Tuning SiGeO4 (Fmmm) to a target mean nearest-neighbour distance by way of the pressure

Goal: find the pressure at which the mean nearest-neighbour distance of SiGeO4 (Fmmm) reaches 1.6437 Å, within 0.0020 Å. Calculations with PBE in GPAW answer this. We can run at 0, 3, 6 and 12 GPa, nothing in between.

The first run, at 0 GPa, gives 1.6670 Å. Pressure usually brings the atoms closer together. With the current value too high, that points to 6 GPa, which gives 1.6443 Å. This is within the tolerance, so the search ends.